## Setting the lattice parameter a of InAlSb2 (R3m) through the pressure

We want to know at which pressure the lattice parameter a of InAlSb2 (R3m) comes to 4.4233 Å, give or take 0.0060 Å. The calculations were done with PBE in VASP. I should say that runs are possible at 0, 1, 2 and 4 GPa and at nothing in between.

I started at 0 GPa, which gave 4.5455 Å. Up to now the value is too high. It is known that pressure usually shortens the lattice parameters. Following that, the search moves on to 2 GPa, where the result is 4.4808 Å.

A straight line through the last two runs reaches the target at about 3.8 GPa. The nearest setting available is 4 GPa, which gave 4.4272 Å. This result is close enough to 4.4233 Å, so no further runs are needed. The search took three runs in total.